## Searching crystals of space group P4_2/mnm for a chosen band gap

In this example, the question is which of 12 crystals of space group P4_2/mnm has a band gap of 2.288 eV, within 0.300 eV. We calculate the band gap for one candidate at a time, using HSE06@PBE in GPAW. As a preparation step, all crystal structures were relaxed with PBEsol. We already know the mean atomic mass of all candidates. It is listed below.

```
candidate,mean atomic mass (u)
ZrO2,41.1
CaTa2O6,55.3
SiO2,20.0
Be3B2O6,13.2
MgF2,20.8
ZnSe,72.2
Ta2ZnO6,58.1
MgNb2O6,34.0
BeO,12.5
MgO,20.2
ZnS,48.7
ZnO,40.7
```

Here a trend helps: among crystals of space group P4_2/mnm, a higher mean atomic mass mostly goes with a smaller band gap, according to earlier results. This guides which candidate to try next. As a first try, MgNb2O6 gives 4.160 eV. That is too high, so next is a crystal with a higher mean atomic mass: ZnS, at 48.7 u. It gives 3.521 eV. The value lies above the target. A crystal with a higher mean atomic mass is therefore next: Ta2ZnO6, whose mean atomic mass is 58.1 u. It gives 4.758 eV. The result for Ta2ZnO6 moved away from the target, against the rule of thumb. So mean atomic mass is not all that counts, and the search continues. Because the result is too high, we choose ZnSe, whose mean atomic mass of 72.2 u is higher. Its result is 2.484 eV. This is the crystal we were looking for, so the search is finished.